For ScN (rock salt), the aim is to locate the share of Sc replaced by Al at which the lattice parameter a equals 4.384 Å within 0.020 Å. The runs below were done with PBEsol in GPAW 26.7.0. For this question the available runs cover 0, 25, 50, 75 and 100 % only.

At 100 %, the starting point, the calculation yields 4.055 Å. The opening run sat at the end of the available range and fell short of the target. Only one direction is left to try, so 50 % follows, with a result of 4.298 Å. A linear estimate from the last two results puts the target near 32 %, so the next run is at 25 %, the closest setting available, and gives 4.389 Å. This result lies within the tolerance, and the search ends.